Locating the strain along [100] under uniaxial stress at which LaScTa2O8 (Cm) reached the desired density

Calculations with PBEsol in VASP were made to find at which strain along [100] under uniaxial stress the density of LaScTa2O8 (Cm) would come to 6.919 g/cm³, with a tolerance of 0.009 g/cm³. No settings other than -2, -1, 0, +1 and +2 % could be used for the runs.

The value obtained in the first run, at −1 %, was 7.064 g/cm³. The value obtained so far was too high. Since stretching a crystal usually lowers its density, the next run used 0 %, which gave 7.019 g/cm³. By a linear estimate through the last two points, the target lay at about +2.2 %. At +2 %, the nearest setting that could be used, the result was 6.923 g/cm³. Since the value was within the tolerance, the search concluded, having required three runs in all.